Finding the pressure that gives GaP (zinc blende) a chosen minimum direct gap

We look for the pressure at which GaP (zinc blende) has a minimum direct gap of 3.01 eV, within 0.01 eV, using G0W0@PBE in VASP. We took the structures as relaxed with PBEsol and did not relax them again. We can run the calculations at 0, 0.5, 1 and 2 GPa, and at no other settings.

Our first run is at 0 GPa. It yields 2.80 eV. Starting from an extreme setting gave a value that is too low. That leaves settings on one side only, and the next run, with 0.5 GPa, gives 2.85 eV. A straight line through the two latest results hits the target at about 2.10 GPa. The closest setting is 2 GPa, with a result of 3.00 eV. This is within the tolerance, so the search ends here.